## Selection of a crystal from crystals of four elements by its formation energy

The aim is to find which of 14 crystals of four elements has a formation energy of -0.6962 eV/atom within 0.0900 eV/atom. Calculations with PBEsol in VASP treat the candidates one after the other.

Earlier calculations give the following values of mean nearest-neighbour distance for the candidates.

```
candidate   structure  mean nearest-neighbour distance (Å)
NbPdW2Si5          Cm                               2.5804
RbLiMgF4       P4/mmm                               2.1142
CoAgPtRu         Pmmm                               2.6758
AlGaIn6Se8      P-42m                               2.6627
TaNb2VN4       P4/mmm                               2.1052
AlGa3SbP5         R3m                               2.3805
MgZn2CdO4         R3m                               1.9875
AlGa3As3P        Amm2                               2.4092
TiTaNb2Re4       P2/m                               2.6936
Sr2MnFeO6      P4/mmm                               2.0521
Li2YSbTe4        P2/m                               2.9982
AlCuSi2O6        C2/c                               1.6547
Nb4Ru2CN        P-3m1                               2.2987
Ag2SnPbO4       P-6m2                               2.1619
```

Among crystals of four elements, earlier results indicate that the mean nearest-neighbour distance and the formation energy mostly rise together, with a larger mean nearest-neighbour distance pointing to a higher formation energy. This guides the search.

For AlGaIn6Se8, the first candidate, the calculation gives -0.4816 eV/atom.

This is too high, so we turn to a crystal with a smaller mean nearest-neighbour distance: NbPdW2Si5, with a mean nearest-neighbour distance of 2.5804 Å, gives -0.3461 eV/atom.

Against expectation, the result for NbPdW2Si5 is further from the target, so the mean nearest-neighbour distance gives only partial guidance. We keep searching. To bring the value down, we move to AlGa3As3P, which has a smaller mean nearest-neighbour distance (2.4092 Å). Its result is -0.3549 eV/atom.

The result lies above the target, which points to Nb4Ru2CN with its smaller mean nearest-neighbour distance of 2.2987 Å. It yields -0.5168 eV/atom.

A straight line through the last two results puts the target at a mean nearest-neighbour distance of about 2.1763 Å. Of the remaining candidates, Ag2SnPbO4 comes closest (2.1619 Å) and gives -0.6806 eV/atom.

This crystal is therefore the one we look for, and the search ends.